### Which of the crystals of space group R-3m has the required mean nearest-neighbour distance?

Worked exercise: from a list of 12 crystals of space group R-3m, identify one with a mean nearest-neighbour distance of 1.9324 Å, give or take 0.0400 Å. The calculations use r2SCAN in VASP and are done one by one.

Each candidate's mean atomic mass is available in advance, and the values are set out below.

| candidate | mean atomic mass (u) |
|---|---|
| InP3 | 51.9 |
| HfTaSi2 | 103.9 |
| Ba2PCl | 85.3 |
| Sn2SeS | 87.1 |
| ScAl2CNO | 23.5 |
| CsLaS2 | 84.0 |
| Al4CoNi2 | 40.6 |
| K2LiLuCl6 | 47.3 |
| Rh3Pb2Te2 | 139.8 |
| Nb4WC5 | 61.6 |
| MoB2 | 39.2 |
| HfSn3S8 | 65.9 |

Previous results for crystals of space group R-3m suggest that a higher mean atomic mass generally accompanies a larger mean nearest-neighbour distance. The choice of candidate is guided by this.

Starting with K2LiLuCl6, the calculation gives 2.6970 Å. The result is above the target. The next candidate should have a lower mean atomic mass, and ScAl2CNO, at 23.5 u, gives 1.9678 Å. So this is the crystal we were seeking, and no further candidates need be examined.